For ZnCd3Te4 (P-43m) I look for the share of Te replaced by S that brings the volume per atom to 25.7 Å³, give or take 0.5 Å³, using PBEsol in VASP 6.6.1. The settings available to me are 0, 25, 50, 75 and 100 %, and no others.

Run 1, at 0 %, gives 32.5 Å³. The first run already sat at an end of the available settings and gave a value that is too high. Only one direction is left to try. I took 25 %, which gives 30.0 Å³. Taking the last two points as a straight line puts the target at roughly 68 %, so I go to 75 %, the nearest setting. It gives 25.4 Å³. That is within the tolerance, so I stop here after three runs.